Here 12 films with (010) faces are screened for a density of states near the Fermi level of 0.42 states/eV per atom, within 0.02 states/eV per atom. The density of states near the Fermi level of each candidate is computed separately with PBEsol in Quantum ESPRESSO. Earlier calculations provide the mean nearest-neighbour distance of the candidates. The following table summarises them.

| candidate | crystal structure | film | mean nearest-neighbour distance (Å) |
|---|---|---|---|
| Ti9Se2(010) | Pbam | 7.7 Å | 2.6534 |
| Ta3NbC4(010) | C2/m | 6.3 Å | 2.1198 |
| Hf2W2N5(010) | C2/m | 8.5 Å | 2.0561 |
| TiSiGe(010) | C2/c | 8.4 Å | 2.5390 |
| Pt3Ge(010) | C2/m | 3.9 Å | 2.3956 |
| Ti2NiPtSi2(010) | P2_1/m | 7.4 Å | 2.3781 |
| TiCoSi4(010) | Amm2 | 6.9 Å | 2.3498 |
| TiIrSi2(010) | P2_1/m | 6.0 Å | 2.4054 |
| Sr2CuO3(010) | Immm | 5.9 Å | 2.0982 |
| ZrMoP2(010) | Imm2 | 6.8 Å | 2.4855 |
| Zr2HfAl3Ni3(010) | Amm2 | 11.8 Å | 2.5242 |
| HfTiC(010) | Cmmm | 15.3 Å | 2.1540 |

The choice of candidates rests on earlier results for films with (010) faces. In these, the density of states near the Fermi level is mostly higher where the mean nearest-neighbour distance is larger.

The search starts with Pt3Ge(010), which gives 0.79 states/eV per atom.

The result is above the target. The next candidate, HfTiC(010), has a smaller mean nearest-neighbour distance of 2.1540 Å and gives 0.64 states/eV per atom.

Since the result lies above the target, a crystal with a smaller mean nearest-neighbour distance is taken next: Hf2W2N5(010), at 2.0561 Å, which gives 0.26 states/eV per atom.

A straight line through the last two results puts the target at a mean nearest-neighbour distance of about 2.0973 Å. Of the crystals left, Sr2CuO3(010) comes nearest (2.0982 Å) and gives 0.34 states/eV per atom.

Line through the last two results: mean nearest-neighbour distance ≈ 2.1403 Å. Nearest candidate left is Ta3NbC4(010) at 2.1198 Å. It gives 0.41 states/eV per atom.

This crystal is therefore the one that was sought.